# Screening crystals that contain ruthenium by formation energy

This search asks which of 16 crystals that contain ruthenium has a formation energy of −0.67 eV/atom, within 0.09 eV/atom. We calculate the formation energy with PBE in the unnamed plane-wave code, one candidate at a time. We already know the mean atomic mass of every candidate, as the following table shows.

| candidate | structure | mean atomic mass (u) |
|---|---|---|
| VRuN | I-4m2 | 55.3 |
| KGdRu2S6 | P4/mmm | 59.1 |
| Ru2SbP | Pmn2_1 | 88.7 |
| ZnRuBiP | R3m | 101.6 |
| FeRu | CsCl type | 78.5 |
| Sc3Ru2 | P6_3/m | 67.4 |
| Ni3Ru | R-3m | 69.3 |
| Ti2MnRu | P4/mmm | 62.9 |
| TiRu6Si3Ge3 | P3m1 | 73.6 |
| BaSrHfRuO6 | F-43m | 60.1 |
| BaSrRu2O6 | Imm2 | 52.3 |
| BaCaRuO4 | I4mm | 48.9 |
| NiRu5 | Pmn2_1 | 94.0 |
| SrRu2PbO6 | Pmn2_1 | 59.3 |
| TiAl3Ru2 | Pmmm | 55.2 |
| BaLaRu2O6 | Fm-3m | 57.4 |

The search draws on a trend from earlier results: crystals that contain ruthenium with a higher mean atomic mass mostly have a higher formation energy.

1. For BaLaRu2O6, the first candidate, the calculation yields −1.85 eV/atom.
2. That is too low, so the next candidate has a higher mean atomic mass: FeRu, at 78.5 u. It gives 0.17 eV/atom.
3. From a straight line through the last two points, the target lies at a mean atomic mass near 69.7 u. The nearest remaining crystal, Ni3Ru at 69.3 u, returns 0.11 eV/atom.
4. The result exceeds the target. We pick KGdRu2S6, with a lower mean atomic mass of 59.1 u, and obtain −0.64 eV/atom.

The result falls within the tolerance of the target, so this crystal is the one sought, found after four runs.